**Which of the crystals of the NiAs type has the density of states at the Fermi level we want**

Out of 11 crystals of the NiAs type, we want the one with a density of states at the Fermi level of 0.377 states/eV per atom, give or take 0.020 states/eV per atom. Each candidate gets its own PBEsol run in FLEUR MaX-R8.1. We didn't relax the structures in this step. They'd been relaxed with PBE before.

What we know going in is the mean atomic mass of every candidate:

```
candidate	mean atomic mass (u)
RhSn	110.81
MnSe	66.95
NiTe	93.15
AuSn	157.84
CuSn	91.13
CdTe	120.00
PtSn	156.90
CoTe	93.27
SiSn	73.40
MnS	43.50
CoSn	88.82
```

In crystals of the NiAs type, earlier results link the two the other way round. A higher mean atomic mass mostly means a lower density of states at the Fermi level. We let that steer the choice. Start with CoTe. It comes out at 0.809 states/eV per atom. Too high. So next we want a higher mean atomic mass. That's AuSn, at 157.84 u. It gives 0.328 states/eV per atom. From the last two points, a straight line gives a mean atomic mass of roughly 151.26 u. PtSn is closest among the rest, at 156.90 u. We get 0.387 states/eV per atom. Good. This is the crystal we wanted.